### Setting the mean nearest-neighbour distance of Ba2TiSnO6 (Fm-3m) by varying the biaxial strain in the (001) plane

The mean nearest-neighbour distance of Ba2TiSnO6 (Fm-3m) depends on the biaxial strain in the (001) plane. Runs with rigid-ion Morse in LAMMPS 22 Jul 2025 are used to find where it comes to 2.1547 Å, within 0.0010 Å. Runs can only be done at -2.25, -1.5, -0.75 and 0 %. Nothing in between is available.

At 0 %, the first calculation yields 2.1746 Å.

The value so far is too high. Since stretching a crystal usually moves its atoms apart, the next run moves to -0.75 %, which gives 2.1642 Å.

The linear estimate from the last two runs puts the target near -1.44 %. We run at -1.5 %, the closest setting, and obtain 2.1543 Å.

That is close enough to the target of 2.1547 Å, so the search stops here after three runs.